We want the thickness of a film with (110) faces at which LiAg2Ge (Heusler) has a work function of 4.507 eV, to within 0.004 eV, and we find it with LDA calculations in VASP. Before these calculations, the structures had been relaxed with PBE. The possible settings are 4.5, 6.8, 9.1 and 11.4 Å. Runs at other values are not an option.

The search opens at 9.1 Å, with a result of 4.498 eV. It is too low so far, but one run alone cannot tell us which way to move. A second run at 6.8 Å gives 4.488 eV. That was the wrong direction, so the next run goes the other way, to 11.4 Å, and gives 4.507 eV. The run at 11.4 Å, with 4.507 eV, meets the target, and the search ends after three runs.